Determination of the share of S replaced by Te at which W2MoSe2S4 (single layer) attains a given band gap

The question to be answered is at which share of S replaced by Te the band gap of W2MoSe2S4 (single layer) reaches 1.768 eV, within 0.030 eV. It is answered by calculations with r2SCAN in VASP. The settings at which a calculation may be performed are restricted to 0, 25, 50, 75 and 100 %.

First, the calculation is carried out at 50 %. The result is 1.489 eV. This is too low, and from a single run the direction of the next step cannot be known. A second run is therefore made at 100 %, giving 1.224 eV.

As the last step led away from the target, the next run is placed on the other side, at 25 %, giving 1.604 eV. As the previous step was correct in direction but short of the target, the next run is made at 0 %, giving 1.749 eV. The target of 1.768 eV is thus met within the tolerance, and the search is complete after four runs.